Target: a mean nearest-neighbour distance of 2.5826 Å ± 0.0030 Å for TaWAs2 (Pmm2). Parameter varied: biaxial strain in the (100) plane. Method: PET-OMat-S, UPET. The protocol allows calculations at -3.6, -2.4, -1.2 and 0 % and at no intermediate or further settings.

First setting: 0 %. Result: 2.5913 Å. At this stage the result is too high, and stretching a crystal usually moves its atoms apart. Setting -2.4 % is therefore run next. It gives 2.5621 Å.

On a linear estimate the target lies at about -0.7 %. Of the settings available, -1.2 % is nearest. It gives 2.5763 Å. The search ends without a match. Settings -1.2 % and 0 % are adjacent, and their results bracket the target of 2.5826 Å, yet both fall outside the tolerance. The closest is -1.2 %, giving 2.5763 Å. Linear interpolation between them places the target at about -0.7 %.